This experiment searches 8 films that contain indium for an ionisation energy of 5.21 eV, with a tolerance of 0.03 eV. The ionisation energy of each candidate is obtained separately with WC in SIESTA 5.4.2. Geometries were taken from a prior relaxation with r2SCAN. For each candidate, the band gap is already available from previous calculations, as follows.

```
candidate	crystal structure	film	band gap (eV)
ZnIn4P4S(11-20)	R3m	8.2 Å	1.40
Sc4InN5(110)	I4/mmm	9.0 Å	0.82
In3As2P(100)	Imm2	4.3 Å	1.74
Al3GaIn2As3P3(010)	Cm	6.1 Å	0.56
GaInO3(11-20)	R3c	7.9 Å	1.37
GaIn4As5(100)	I-4	9.5 Å	0.81
In5Sb2AsP2(11-20)	R3m	8.7 Å	0.96
AlIn2SbAs2(100)	Imm2	6.4 Å	0.31
```

Earlier work on films that contain indium shows that a larger band gap is mostly found together with a higher ionisation energy, and this is used to direct the search.

The calculation of Sc4InN5(110), as first candidate, yields 3.64 eV. The result falls short of the target. The next candidate therefore has a larger band gap: In3As2P(100) (1.74 eV), which gives 5.20 eV. This crystal is therefore the one sought, and no further candidates are examined.